To find the strain along [0001] under uniaxial stress at which the volume per atom of CsBrF6 (R-3) is 18.431 Å³, within 0.020 Å³, I ran a series of calculations with PBE+D3(BJ) in VASP. The settings open to us are -2.25, -1.5, -0.75 and 0 %, and no other values can be run.

At 0 %, the first calculation came out at 18.586 Å³.

Since the value was too high and stretching a crystal usually gives it more volume, the sensible next step was -0.75 %. It gave 18.442 Å³.

Since this lies within the tolerance, the search was complete after two runs.